# Target volume per atom of Ti2V2Mn2FeCo (P4mm): scan in strain along [001] under uniaxial stress

Target: volume per atom of Ti2V2Mn2FeCo (P4mm) equal to 12.445 Å³ (tolerance 0.005 Å³). Varied: strain along [001] under uniaxial stress. Method: SevenNet-0, SevenNet 0.13.0. The data set contains runs at -2, -1, 0, +1 and +2 % and at no other settings.

At 0 %, the first calculation yields 12.389 Å³.

Value so far: too low. Physically, stretching a crystal usually gives it more volume. The search therefore moves to +1 %, with the result 12.417 Å³.

A straight line through the last two runs reaches the target at about +2.0 %. The nearest available setting is +2 %, which gives 12.447 Å³.

This is within the tolerance, and the search ends.